Adjustment of biaxial strain in the (010) plane to reach a specified density for NbWMo2Se8 (Pmm2)

This search addresses the biaxial strain in the (010) plane at which NbWMo2Se8 (Pmm2) attains a density of 7.11 g/cm³ (tolerance 0.02 g/cm³), using the unnamed code at the rVV10 level. The accessible settings were limited to -1.5, -0.75, 0, +0.75 and +1.5 %, and no intermediate values were considered.

At 0 %, a value of 7.03 g/cm³ is obtained. The value obtained so far was too low. Since stretching a crystal usually lowers its density, the search was moved to -0.75 %, where 7.11 g/cm³ was obtained. The tolerance is therefore satisfied, and the search was completed after two runs.